### Identifying a crystal of specified maximum zone-centre phonon frequency without LO shift among crystals that contain silicon

Calculations with MACE-MPA-0, performed in MACE for one candidate at a time, are used to find which of 14 crystals that contain silicon has a maximum zone-centre phonon frequency without LO shift of 979.72 cm⁻¹ to within 30.00 cm⁻¹. The mean nearest-neighbour distance of each candidate is known from earlier calculations and is listed below.

| candidate | mean nearest-neighbour distance (Å) |
|---|---|
| Co4Si3Ge (R3) | 2.329 |
| MgHfSi (P6_3/mmc) | 2.714 |
| ZrSiN2 (P4/mmm) | 2.230 |
| SnSiO4 (Cmmm) | 1.853 |
| HfNb2NiSi4 (Pm) | 2.436 |
| K2Si2O5 (I4_1/a) | 1.837 |
| CdSi2SnO7 (C2) | 1.733 |
| La4MnFe3Si4 (P-4m2) | 2.574 |
| ZrTaSi2 (Pmc2_1) | 2.543 |
| MnCoSiGe (P2_1) | 2.336 |
| ZrSiGeO6 (P2) | 1.709 |
| Si14GeSn (P-42m) | 2.395 |
| Hf2SiSnO8 (I-4m2) | 1.855 |
| TaSiC2 (R3m) | 1.958 |

Earlier results for crystals that contain silicon show that those with a larger mean nearest-neighbour distance mostly have a lower maximum zone-centre phonon frequency without LO shift. This guides the choice of candidates. For TaSiC2, the first candidate, the maximum zone-centre phonon frequency without LO shift comes out as 645.36 cm⁻¹. This is too low, so a crystal with a smaller mean nearest-neighbour distance is taken next. The choice is ZrSiGeO6, with a mean nearest-neighbour distance of 1.709 Å, and it gives 978.62 cm⁻¹. This result matches the target within the tolerance, so the crystal is the one being looked for. The search required two runs.